### Selecting from crystals that contain phosphorus by Young's modulus

Among 12 crystals that contain phosphorus, we seek one whose Young's modulus is 101.9 GPa, to within 9.0 GPa. Runs in UPET with PET-MAD-S 1.6 give the Young's modulus candidate by candidate. From earlier calculations, the candidates have the following mean nearest-neighbour distances:

```
candidate          mean nearest-neighbour distance (Å)
K2Pb2SbP (P3m1)                                 3.0402
Cs2Na2PBr (P4mm)                                3.1612
Zn2GaPN4 (I-4)                                  1.7861
Zn3CuSiSn3P8 (C2)                               2.3462
TaNb3As4P4 (Cm)                                 2.5245
Al2GaAsP2 (I-4m2)                               2.3870
AlGa3P4 (P-43m)                                 2.3620
K6NbPSe8 (R3)                                   2.6785
Lu4As3P (Pm-3m)                                 2.8138
Al3AsPN (P3m1)                                  2.1482
Ga2In3P5 (Imm2)                                 2.4296
B3AsPN (P3m1)                                   1.7920
```

For crystals that contain phosphorus, earlier results link a larger mean nearest-neighbour distance to a lower Young's modulus in most cases. The search uses this to pick candidates.

The candidate AlGa3P4 goes first and gives 121.4 GPa.

Since the value is too high, we choose Ga2In3P5, whose mean nearest-neighbour distance is larger at 2.4296 Å. Its result is 95.5 GPa.

This is the crystal sought. The search takes two runs in all.